## Crystals of space group P3m1: crystal with a given elastic constant C33

Target: an elastic constant C33 of 148.4 GPa within 6.0 GPa. Candidates: 13 crystals of space group P3m1. Calculations: EAM, LAMMPS 22 Jul 2025, one at a time. The table lists the volume per atom of each candidate as obtained in earlier calculations.

\begin{tabular}{lr}
\hline
candidate & volume per atom (Å³) \\
\hline
Co5Ni4Pt & 11.40 \\
Co2Ni3Pd & 11.80 \\
Ti2Cu3Ag & 15.14 \\
AlCuAg2 & 15.83 \\
Co5CuAg6 & 14.37 \\
Fe2PdPt & 13.12 \\
Al2Cu3Ag & 14.54 \\
Ta2Cu3Ag & 14.79 \\
Co3Ni2Pd5 & 13.17 \\
FeCoPd & 12.70 \\
Co5Ni4Ag & 11.75 \\
CoCuAu & 13.60 \\
Al2NiCuPt & 14.64 \\
\hline
\end{tabular}

In earlier results for crystals of space group P3m1, the elastic constant C33 is mostly lower where the volume per atom is larger. This is used to select among the candidates. For Al2Cu3Ag, the first candidate, the elastic constant C33 is 161.9 GPa. Too high. Next candidate, larger in volume per atom: Ta2Cu3Ag (14.79 Å³), with 195.9 GPa. Against the rule of thumb, Ta2Cu3Ag moved the result away from the target. Volume per atom alone does not decide, and the search goes on. Since the last result is too high, the next candidate has a larger volume per atom: AlCuAg2, at 15.83 Å³, giving 149.4 GPa. This crystal is the one sought, and the search ends.